In search of the right pressure: the lattice parameter a of Lu2Al8Co (P4/mmm)

My question here is simple: what pressure brings the lattice parameter a of Lu2Al8Co (P4/mmm) to 4.10 Å, give or take 0.01 Å? To find out, I ran PBEsol calculations in VASP 6.6.1. Only the following settings could be computed: 0, 3, 6 and 12 GPa.

I started at 6 GPa and got 4.06 Å. So far the value was too low. It is well established that pressure usually shortens the lattice parameters, so the next setting to try was 0 GPa, and it gave 4.14 Å.

Drawing a straight line through the last two results, I expect the target near 3.0 GPa. I ran the closest available setting, 3 GPa, and got 4.10 Å. That result lies within the tolerance, so three runs were all it took.